Using PBE+D3(BJ) in VASP, we calculate the maximum zone-centre phonon frequency without LO shift of candidates from a set of 10 crystals of three elements, one at a time, until one lies within 20.0 cm⁻¹ of 580.5 cm⁻¹. For each candidate, the mean nearest-neighbour distance is known from previous calculations:

```
candidate,structure,mean nearest-neighbour distance (Å)
Be2BiCl,P3m1,2.28
Ga2SeS,P-3m1,2.41
BiSbI6,R3,3.04
Zn2NCl,P3m1,2.05
MoTeSe,R3m,2.60
In4SeS3,P1,2.58
Ge2CO2,I-4m2,1.85
ZrAsBr,P3m1,2.69
SrHBr,P4/nmm,2.73
Mg2AsBr,R3m,2.55
```

Among crystals of three elements, a larger mean nearest-neighbour distance mostly goes with a lower maximum zone-centre phonon frequency without LO shift, according to earlier results. That helps us decide which candidate to try. For ZrAsBr, the first crystal we try, the result is 259.9 cm⁻¹. Too low. We pick Ga2SeS, whose mean nearest-neighbour distance is smaller at 2.41 Å, and obtain 335.9 cm⁻¹. The value is below the target, so we go to a smaller mean nearest-neighbour distance. Zn2NCl, with 2.05 Å, gives 586.8 cm⁻¹. This is the one we were looking for, found after three runs.